The thickness of a film with (10-10) faces at which the band gap of GaAs (wurtzite) attains 0.94 eV, within 0.03 eV, was located by means of PBEsol calculations in VASP 6.6.1. Runs are available at 3.5, 6.9, 10.4 and 13.9 Å and at no other settings.

The first run was performed at 13.9 Å and gave 0.78 eV. The result at the limiting setting was too low, which left a single direction open for the search. The value obtained with 6.9 Å was 1.03 eV. The target is enclosed by the results at 6.9 Å and 13.9 Å. The intermediate setting 10.4 Å was therefore calculated and returned 0.95 eV. The result is within the tolerance, and no further runs were needed. In total the search took three runs.